## Choosing the share of Sn replaced by Tl that gives SnO (P4/nmm) a target density of states near the Fermi level

The aim is to find the share of Sn replaced by Tl at which the density of states near the Fermi level of SnO (P4/nmm) reaches 0.10 states/eV per atom within 0.01 states/eV per atom. Each run uses r2SCAN+rVV10 in VASP 6.6.1. Only the settings 0, 5, 12.5 and 25 % are available for calculation.

A first calculation at 0 % gives 0.04 states/eV per atom. At the starting setting, which lies at one end of the range, the value came out too low. All remaining candidates lie on one side of this setting. Of these, 12.5 % was run next. Its result is 0.10 states/eV per atom. This is within the tolerance. The search is complete.